We search 9 crystals that contain rhenium for a maximum zone-centre phonon frequency without LO shift of 187 cm⁻¹, within 10 cm⁻¹, running PBEsol in Quantum ESPRESSO on a single candidate at each step. For each candidate, earlier calculations supply the mean nearest-neighbour distance, shown in the table that follows.

```
candidate         mean nearest-neighbour distance (Å)
InAgPdRe (F-43m)                                 2.78
NiPt2Re (P4/mmm)                                 2.68
TiRe (CsCl type)                                 2.67
TaRe (Cmmm)                                      2.72
ReTeS (F-43m)                                    2.49
ReW (CsCl type)                                  2.70
ReMoO6 (P4mm)                                    1.84
VRe (CsCl type)                                  2.60
ReSi (P2_13)                                     2.39
```

The search draws on earlier results for crystals that contain rhenium, which show that a larger mean nearest-neighbour distance mostly comes with a lower maximum zone-centre phonon frequency without LO shift.

1. The search begins with VRe. Its maximum zone-centre phonon frequency without LO shift comes out at 225 cm⁻¹.
2. This is too high, so the next candidate has a larger mean nearest-neighbour distance: NiPt2Re, at 2.68 Å. It gives 191 cm⁻¹.

With this result, the crystal matches the target, and the search finishes.